## The band gap of H9C11O (P-1) as a function of the pressure

For H9C11O (P-1), the band gap depends on the pressure. The aim is a band gap of 1.853 eV, within 0.004 eV. We calculate it with LDA in CP2K. The structures used here come from an earlier relaxation with rVV10. Calculations are available only at the following settings: 0, 1, 2, 3 and 4 GPa.

We begin at 0 GPa. The result is 1.905 eV.

The value from the first run is too high. That run used the outermost setting, so nothing lies further in that direction. We therefore turn to 1 GPa, and obtain 1.850 eV.

The result is close enough to 1.853 eV. The search is complete after two runs.

If we interpolate between the runs, exactly 1.853 eV corresponds to about 0.95 GPa.